## Setting the volume per atom of Al3In5AsP7 (Cm) by adjusting the biaxial strain in the (001) plane

The aim is to find the biaxial strain in the (001) plane giving Al3In5AsP7 (Cm) a volume per atom of 24.06 Å³, accurate to 0.06 Å³. Each run is a PET-OMAD-S calculation in UPET 0.3.1. Only the settings -3, -1.5, 0, +1.5 and +3 % are available for runs.

Starting at +3 %, the result is 24.29 Å³.

So far the result is too high, and we know that stretching a crystal usually gives it more volume. That points to +1.5 % as the next setting. It gives 24.02 Å³.

That is close enough to the target of 24.06 Å³, and the search stops after two runs.